# Finding the biaxial strain in the (001) plane at which Ta6SiGe (Pm-3) reaches a target mean nearest-neighbour distance

The question: at which biaxial strain in the (001) plane does the mean nearest-neighbour distance of Ta6SiGe (Pm-3) reach 2.609 Å, within 0.002 Å? We answer it with r2SCAN calculations in VASP 6.6.1. Only -2, -1, 0, +1 and +2 % can be used as settings.

The first run is at −2 %. It gives 2.590 Å.

So far the value is too low. Physics helps here: stretching a crystal usually moves its atoms apart. The next run therefore uses 0 % and gives 2.622 Å.

The linear estimate from the last two runs is about −0.8 %. We take −1 %, the closest available setting. The result is 2.609 Å.

The result lies within the tolerance, so the search is over.